**Finding the pressure at which Au2O3 (Fdd2) reaches a target lattice parameter c**

The aim here is to find the pressure at which the lattice parameter c of Au2O3 (Fdd2) equals 3.9394 Å to within 0.0100 Å. The calculations use PET-OMat-S as implemented in UPET 0.3.1. Calculations are available only at 0, 2, 4 and 6 GPa.

The search starts at 6 GPa, where the result is 3.8033 Å.

It is known that pressure usually shortens the lattice parameters. Given a result that is too low, the search continued with 4 GPa, which gave 3.8643 Å.

A linear estimate from the last two runs places the target near 1.5 GPa. The closest setting that can be used is 2 GPa, and it yields 3.9399 Å.

With this result inside the tolerance, the search is complete.